Screening crystals that contain gallium for a target minimum direct gap

One candidate at a time, G0W0@PBEsol calculations in VASP 6.6.1 give the minimum direct gap of 11 crystals that contain gallium, until one reaches 2.160 eV within 0.100 eV. The crystal structures were relaxed beforehand with r2SCAN. The candidates, with their known mean atomic mass:

```
candidate	structure	mean atomic mass (u)
GaInS3	R3c	56.1
Al3GaSbAs3	R3m	62.1
GaHO2	Pmn2_1	25.7
GaAlAs2	P3m1	61.6
GaBAs2	P-4m2	57.6
GaN	zinc blende	41.9
Al5GaN6	P4/mmm	24.1
GaAlAs2	P-4m2	61.6
ScGaIn2N4	Cm	50.0
GaAlP2	Pmn2_1	39.7
GaAlAs2	R3m	61.6
```

In crystals that contain gallium, earlier results link a higher mean atomic mass mostly to a smaller minimum direct gap. This trend guides which candidate comes next. We start with GaAlP2, which gives 2.273 eV. Since the value exceeds the target, GaN follows, with a higher mean atomic mass (41.9 u) and a result of 2.916 eV. The rule of thumb fails for GaN, whose result moved away from the target. So the mean atomic mass alone does not determine the outcome. The search continues. To lower the result, ScGaIn2N4 is chosen for its higher mean atomic mass of 50.0 u. It gives 2.165 eV. With the target of 2.160 eV met within tolerance, this crystal ends the search. In total, three runs were made.